## Crystals of space group P4/mmm selected by their longitudinal speed of sound

The aim is to find, among 12 crystals of space group P4/mmm, a crystal with a longitudinal speed of sound of 5.127 km/s, allowing 0.100 km/s. Calculations with PBEsol in the unnamed plane-wave code are done for one candidate after another. For each candidate, the table below lists the volume per atom obtained in earlier calculations.

| candidate | volume per atom (Å³) |
|---|---|
| Zr2Hf2C | 18.7 |
| Al3NiAg2 | 14.5 |
| NaLaPb2O6 | 14.9 |
| ZnCdSn2O4 | 13.8 |
| NbAl5Co4 | 12.2 |
| TiAlW2 | 15.4 |
| Ti2TaNbC4 | 10.5 |
| RhMo | 14.3 |
| HfNbGe2 | 18.4 |
| TiNbPC | 12.9 |
| TiNb2Ru3 | 15.0 |
| ZrTaGe2 | 18.5 |

The choice of candidates is guided by earlier results for crystals of space group P4/mmm, in which a larger volume per atom usually came with a lower longitudinal speed of sound.

For TiNbPC, the first candidate, the calculated longitudinal speed of sound is 8.117 km/s. As the value is too high, the next candidate should have a larger volume per atom. For ZrTaGe2, with 18.5 Å³, the calculation gives 4.870 km/s. Drawing a straight line through the two most recent results, the target corresponds to a volume per atom of roughly 18.1 Å³. Of the candidates left, HfNbGe2 (18.4 Å³) is nearest, and its result is 4.740 km/s. Contrary to the expected tendency, HfNbGe2 lies further from the target. The volume per atom alone does not decide the outcome, and we continue. As the value is too low, the next candidate should have a smaller volume per atom. For TiAlW2, with 15.4 Å³, the calculation gives 5.071 km/s. That crystal meets the target within the tolerance, so the search concludes here, having taken four runs.